There are 11 films with (110) faces that contain gold to choose from. We want one with a surface energy of 0.85 J/m², give or take 0.02 J/m². We calculate one candidate at a time with PBE in VASP 6.6.1. Earlier calculations give the mean nearest-neighbour distance for each candidate. They are listed in the table below.

| candidate | crystal structure | film | mean nearest-neighbour distance (Å) |
|---|---|---|---|
| Mn2NiAu(110) | P4/mmm | 8.3 Å | 2.5505 |
| LaMgAlAu(110) | F-43m | 10.2 Å | 2.9385 |
| AgAu(110) | P4/mmm | 8.2 Å | 2.8859 |
| InAuPdPt(110) | Pmm2 | 9.5 Å | 2.7964 |
| MnCo2Au(110) | Pmm2 | 8.6 Å | 2.4603 |
| YAu(110) | CsCl type | 10.2 Å | 2.9986 |
| VAu4(110) | I4/m | 9.2 Å | 2.7917 |
| ScAuGe(110) | half-Heusler | 6.7 Å | 2.7064 |
| Zn2CoAu(110) | P4/mmm | 4.4 Å | 2.4996 |
| LaAu2Sn(110) | Heusler | 10.3 Å | 3.0002 |
| LuAu(110) | CsCl type | 20.0 Å | 3.0204 |

Earlier results for films with (110) faces that contain gold show a trend. Those with a larger mean nearest-neighbour distance mostly have a lower surface energy. I used this to choose the next candidate.

First we calculate VAu4(110). It gives 1.02 J/m². That value is too high. We move to a larger mean nearest-neighbour distance and take LaMgAlAu(110), whose mean nearest-neighbour distance is 2.9385 Å. The result is 0.80 J/m². The last two results give a linear estimate of about 2.9051 Å for the mean nearest-neighbour distance. Among those left, AgAu(110) is nearest, at 2.8859 Å. It gives 0.85 J/m². This result is within the tolerance, so the search is over. This is the crystal we wanted.